### Determination of the strain along [11-20] under uniaxial stress at which AlBPN (P-6m2) attains a prescribed transverse strain

Calculations with PBE+D3(BJ), performed with VASP 6.6.1, are used to establish at which strain along [11-20] under uniaxial stress the transverse strain of AlBPN (P-6m2) comes to 0.369 % within 0.040 %. The settings open to calculation are restricted to -2, -1, +1 and +2 %.

The search is begun at +1 %, where -0.190 % is obtained. The value obtained so far is too low. Since a crystal that is stretched in one direction usually shrinks across it, the next run is made at -2 %, which gives 0.344 %. With 0.344 % at -2 %, the target is met, and no further runs are needed.